For TaNbAl2O8 (Cm), the strain along [010] under uniaxial stress is varied until the mean nearest-neighbour distance equals 1.878 Å within 0.001 Å. All runs use SevenNet-l3i5 in SevenNet. No settings other than -4.5, -3, -1.5 and 0 % are available for runs.

The first run is made at 0 %. Result: 1.882 Å. So far the result is too high. It is known that stretching a crystal usually moves its atoms apart. The next setting was therefore -3 %, which gave 1.872 Å. A straight line through the two latest results meets the target at about -1.2 %. The setting -1.5 % is taken as nearest and gives 1.878 Å. This is close enough to the target. The search was completed in three runs.